Calculations with r2SCAN in VASP 6.6.1 are used to find the share of V replaced by Cr at which the density of V3Si (Pm-3n) is 5.949 g/cm³, within 0.030 g/cm³. The available runs are restricted to 0, 16.7, 50, 83.3 and 100 %, and no intermediate settings can be computed.

At 0 %, the first calculation yields 5.853 g/cm³. The search began at an extreme of the available settings. The value obtained there was too low, which leaves only settings on one side. Of these, 16.7 % is taken next and gives 6.017 g/cm³. Neither 0 % nor 16.7 % gives a result within the tolerance, although they are neighbouring settings and the target, 5.949 g/cm³, lies between their results. The closest result is 6.017 g/cm³, for 16.7 %. A linear estimate places the target at about 10 %.